The mean nearest-neighbour distance of crystals that contain zirconium: locating a chosen value

One at a time, 9 crystals that contain zirconium are calculated with AM05 in SIESTA 5.4.2 until one shows a mean nearest-neighbour distance of 1.94 Å, within 0.01 Å. Each candidate's mean atomic mass is known beforehand and appears in the table below.

\begin{tabular}{lr}
\hline
candidate & mean atomic mass (u) \\
\hline
KLaZrTiO6 (I-4) & 41.31 \\
ZrO2 (P4\_2/nmc) & 41.07 \\
ZrHfTi2O8 (P2) & 41.12 \\
BaZrO3 (cubic perovskite) & 55.31 \\
Ba2ZrTiO6 (P4/mmm) & 50.97 \\
ZrTiO4 (P2/c) & 33.85 \\
ZrSi3O8 (P3m1) & 25.29 \\
ZrTi3O8 (P2) & 30.23 \\
ZrNbN2 (C2/m) & 53.04 \\
\hline
\end{tabular}

Since earlier results for crystals that contain zirconium show a higher mean atomic mass mostly going with a larger mean nearest-neighbour distance, the candidates are chosen accordingly. The search starts with ZrTi3O8, which gives 1.89 Å. The value falls short, so the choice falls on a higher mean atomic mass: ZrTiO4 (33.85 u) yields 1.95 Å. Since this is within the tolerance of the target value, this crystal is the one that was looked for, found after two runs.